Choosing one of the crystals that contain bromine by its band gap

My aim was to find a crystal among 9 crystals that contain bromine with a band gap of 1.66 eV, allowing a deviation of 0.10 eV. Each candidate was calculated separately with LDA in ABINIT.

Earlier calculations give the mean nearest-neighbour distance for every candidate. I list them below.

| candidate | structure | mean nearest-neighbour distance (Å) |
|---|---|---|
| SrBr2 | fluorite | 3.1126 |
| LiBr2F | P4/mmm | 2.3464 |
| Mg2IBr3 | P3m1 | 2.6886 |
| Y2BrNF2 | P-6m2 | 2.3496 |
| CsBr2F | P4/mmm | 2.4991 |
| LiBr | rock salt | 2.6550 |
| LiBr | CsCl type | 2.9544 |
| AgBr | zinc blende | 2.6105 |
| RbBr | CsCl type | 3.4356 |

I chose the next candidate based on earlier results for crystals that contain bromine, where a larger mean nearest-neighbour distance usually comes with a larger band gap.

1. My first calculation was for LiBr (rock salt), with a result of 5.14 eV.
2. This was too high, so I chose a crystal with a smaller mean nearest-neighbour distance next: LiBr2F, whose mean nearest-neighbour distance is 2.3464 Å. It gave 0.00 eV.
3. A straight line through the last two results puts the target at a mean nearest-neighbour distance of about 2.4461 Å. Of the candidates left, CsBr2F (2.4991 Å) comes nearest, and it gave 1.61 eV.

This crystal is the one I was looking for, so the search ended there.